Using PBEsol in CP2K, we look for the pressure that brings the mean nearest-neighbour distance of Cs2CuAsBr6 (P4/mmm) to 2.73 Å, within 0.01 Å. Keep in mind, though, that runs are possible at 0, 1.5, 3 and 6 GPa and nowhere in between.

First we try 0 GPa. That gives 2.86 Å. What we have so far is too high. Physics helps here: pressure usually brings the atoms closer together. Following that, the next setting is 1.5 GPa, and it gives 2.82 Å. The linear estimate from the last two runs is about 4.9 GPa. We take 6 GPa, as close as we can get, which gives 2.73 Å. That is close enough, and with three runs made the search is finished.